At which pressure does the mean nearest-neighbour distance of Sc3InB (Pm-3m) reach 2.4840 Å, within 0.0050 Å? I answer this question with calculations using r2SCAN in VASP 6.6.1. Calculations are available only at the following settings: 0, 3, 6 and 12 GPa.

The first run, at 0 GPa, gives 2.5379 Å.

It is known that pressure usually brings the atoms closer together. With the current value too high, this points me towards 3 GPa, where the result is 2.5092 Å.

The straight line through the previous two results meets the target near 5.6 GPa. I chose 6 GPa as the closest setting and obtained 2.4840 Å.

That is close enough to 2.4840 Å, and the search is complete.

Every run mentioned above is listed in the next table, in the sequence in which I carried them out.

| pressure (GPa) | mean nearest-neighbour distance (Å) |
|---|---|
| 0 | 2.5379 |
| 3 | 2.5092 |
| 6 | 2.4840 |